Target band gap of W4Te5Se3 (P3m1): search over the biaxial strain in the (0001) plane

At which biaxial strain in the (0001) plane does W4Te5Se3 (P3m1) reach a band gap of 0.633 eV, within 0.010 eV? This is answered with rev-vdW-DF2 calculations in VASP. Only the settings -0.8, 0, +0.8 and +1.6 % are available for calculation.

Run 1 is at −0.8 % and gives 0.666 eV.

At the starting setting, which lies at one end of the range, the value came out too high. All remaining candidates lie on one side of this setting. Of these, 0 % was run next. Its result is 0.633 eV. This result matches the target of 0.633 eV within the tolerance. The search ends here, after two runs.